The aim is to find the biaxial strain in the (0001) plane at which the density of FeH2O2 (P-3m1) equals 3.84 g/cm³ to within 0.01 g/cm³. I use LDA+U calculations carried out with GPAW. Calculations were feasible at -0.8, 0, +0.8 and +1.6 % and at no other setting.

The initial run at 0 % gives a value of 3.89 g/cm³. At this point my result was too high. It is known that stretching a crystal usually lowers its density, so the next setting I chose was +0.8 %, and it yielded 3.85 g/cm³. I reach the target at +0.8 % with 3.85 g/cm³, after two runs in total.